## Screening crystals that contain oxygen for a chosen band gap

Let us find, among 15 crystals that contain oxygen, one whose band gap is 0.79 eV within 0.10 eV. We calculate the candidates one by one with optB86b-vdW in VASP. Before these calculations, the crystal structures had been relaxed with r2SCAN.

For every candidate the mean atomic mass is already known. Here it is:

| candidate | structure | mean atomic mass (u) |
|---|---|---|
| ScGa3O6 | Cm | 35.01 |
| BaZn3O4 | Cmmm | 49.68 |
| La2YCu3O6 | C2/m | 54.45 |
| Si3SnO8 | P1 | 27.58 |
| LaNbAlPbO6 | F-43m | 56.20 |
| Mg2Nb2O7 | C2/m | 31.49 |
| CuRhO2 | R-3m | 49.61 |
| YNbO4 | C2/c | 40.97 |
| BaSrTa2O6 | P4/mmm | 68.28 |
| HfSnO4 | I4_1/amd | 60.20 |
| AlHO2 | Pmn2_1 | 15.00 |
| Na2TaO3 | C2/m | 45.82 |
| Na2IrO3 | C2/m | 47.70 |
| TiO2 | Pnma | 26.62 |
| LaNbAlPbO6 | P4/nmm | 56.20 |

Earlier results for crystals that contain oxygen show that those with a higher mean atomic mass mostly have a smaller band gap. We use this to guide the choice.

The first candidate is Na2IrO3. Its band gap comes out as 0.00 eV.

Being below the target, the result points to a lower mean atomic mass. For Na2TaO3 (mean atomic mass 45.82 u), the calculation gave 0.70 eV.

The calculation for Na2TaO3 gives 0.70 eV, which meets the target of 0.79 eV. In all, the search needed two runs.